Exercise: choosing among point defects in crystals that contain nitrogen by substitution energy

Problem: 13 point defects in crystals that contain nitrogen are candidates for a substitution energy of 8.90 eV, within 0.30 eV. We calculate them one by one with r2SCAN in the unnamed code.

From earlier calculations, the candidates have the following values of change in volume per atom.

```
candidate   crystal structure                      defect  change in volume (%)
Ga2In2AsN3                R3m  Pb-doped, cell of 32 atoms                 1.550
AlN                  wurtzite  Ge-doped, cell of 48 atoms                 3.806
Hf3TiN4                  C2/m   C-doped, cell of 48 atoms                 0.327
HfN                 NiAs type   O-doped, cell of 48 atoms                 0.045
Zr4HfN4                  I4/m  Ta-doped, cell of 36 atoms                −0.757
VMoN2                   P-6m2  Sb-doped, cell of 36 atoms                 3.466
Ta2CN                  Cmc2_1   S-doped, cell of 32 atoms                 2.644
Hf2TiN3                P2_1/m   O-doped, cell of 24 atoms                 0.155
NbN                 NiAs type  As-doped, cell of 36 atoms                 3.697
MoN                  P6_3/mmc  Zn-doped, cell of 32 atoms                 0.111
ZrHfN2                  P-6m2  Mo-doped, cell of 36 atoms                −1.040
TiN                 rock salt  Lu-doped, cell of 32 atoms                 2.327
ZrN                 rock salt  In-doped, cell of 32 atoms                 0.461
```

Earlier results for point defects in crystals that contain nitrogen show change in volume per atom and substitution energy mostly rising together: a larger change in volume per atom, a higher substitution energy. The next candidate is chosen accordingly.

The search begins with Ta-doped Zr4HfN4, giving 0.77 eV.

Since the value is too low, As-doped NbN follows, its change in volume per atom being larger at 3.697 %. It yields 5.62 eV.

This is too low, so a crystal with a larger change in volume per atom comes next: Ge-doped AlN, with a change in volume per atom of 3.806 %. It gives 8.95 eV.

The search ends here: this crystal is the one sought, after three runs.